The aim is to find the share of Sb replaced by As for which AlSb (zinc blende) has a shear modulus of 39.43 GPa, with a tolerance of 0.50 GPa. Each run is a calculation with PBEsol in VASP. Calculations are available only at the following settings: 0, 25, 50, 75 and 100 %.

A first calculation at 50 % yields 33.21 GPa. That is too low, and one run alone does not show which way to go, so a second run is made at 25 %. It gives 30.91 GPa. The change went the wrong way, so we reverse and run at 75 %, which yields 36.03 GPa. The step helped but did not reach the target, so we continue in the same direction to 100 %. The result is 39.49 GPa. With this result the target of 39.43 GPa is met, and the search ends. Interpolation between the runs places an exact 39.43 GPa at about 99.6 %.